# Setting the electronic permittivity of MgBr2 (CdI2 type) by varying the share of Br replaced by I

Using PBE+D3(BJ) in VASP, we search for the share of Br replaced by I at which the electronic permittivity of MgBr2 (CdI2 type) equals 4.38, give or take 0.05. Since calculations could be done at 0, 37.5, 62.5, 87.5 and 100 % only, the question must be answered among these values.

The search opens with a run at 87.5 %, which gives 4.24. The value is below the target. With only one point we cannot tell the direction, so we try 62.5 % as well, which gives 3.98. This went the wrong way, and the next run is therefore at 100 %, on the opposite side, giving 4.37. The result is therefore acceptable and no further runs are needed.